A wanted volume per atom among crystals of space group R-3m

Which of 11 crystals of space group R-3m has a volume per atom of 11.133 Å³, within 0.700 Å³? The volume per atom is calculated with r2SCAN+SOC in the unnamed code, one candidate at a time. The table below gives the known mean atomic mass of each candidate.

```
candidate  mean atomic mass (u)
CuSbS2                       62
AgInTe2                     119
CuSbSe2                      86
ZrVC2                        42
K4CdP2                       47
GaCuO2                       41
Nb2V3Mo                      72
Nb2AlC                       56
RbBiO2                       82
CuSbTe2                     110
LaHfN2                       86
```

Among crystals of space group R-3m, a higher mean atomic mass has mostly gone with a larger volume per atom in earlier results. The search uses this to pick candidates. We start with Nb2AlC. Its volume per atom comes out as 14.816 Å³. Since the value lies above the target, we take GaCuO2, whose mean atomic mass is lower at 41 u. Its result is 10.886 Å³. Since this lies within the tolerance, the search ends with this crystal.